Goal: pick, from 8 crystals that contain cerium, a crystal with a density of states near the Fermi level of 3.288 states/eV per atom within 0.050 states/eV per atom. The density of states near the Fermi level comes from PBEsol runs in FLEUR, one candidate at a time.

We have the mean atomic mass for all candidates in advance, as listed here.

```
candidate           mean atomic mass (u)
Ce3Ga (Cu3Au type)                 122.5
Ce3Tl (Cu3Au type)                 156.2
CeZn2 (P6/mmm)                      90.3
Ce3In (Cu3Au type)                 133.8
Ce3Sn (Cu3Au type)                 134.8
Ce3Hg (I4/mmm)                     155.2
CeHgPd (P-62m)                     149.0
Ce2O3 (P-3m1)                       65.6
```

Earlier results for crystals that contain cerium show that a higher mean atomic mass mostly goes with a higher density of states near the Fermi level. This guides the choice of the next candidate. The search begins with CeHgPd. Its density of states near the Fermi level comes out at 2.538 states/eV per atom. The value undershoots, so we select Ce3Tl, whose mean atomic mass of 156.2 u is higher. This gives 3.326 states/eV per atom. The result lies within the tolerance, so this is the crystal we look for, found after two runs.